Adjusting strain along [001] under uniaxial stress to reach a target volume per atom in Ge9Sn (Imm2)

Calculations at the PBEsol level in VASP are used here to find at which strain along [001] under uniaxial stress the volume per atom of Ge9Sn (Imm2) equals 23.975 Å³, within 0.010 Å³. Runs are possible only at the following settings: -0.8, 0, +0.8 and +1.6 %.

Starting at 0 %, the calculation gives 23.890 Å³. At present the value is too low. Physics tells us that stretching a crystal usually gives it more volume, so +1.6 % comes next. Its result is 24.063 Å³.

Using a straight line through the two latest results gives about +0.79 %, and the run at +0.8 %, the nearest setting, gives 23.975 Å³. The search is complete after three runs, since the value meets the tolerance.

Below, the runs described in this report are given in the order in which they were performed.

| strain (%) | volume per atom (Å³) |
|---|---|
| 0 | 23.890 |
| 1.6 | 24.063 |
| 0.8 | 23.975 |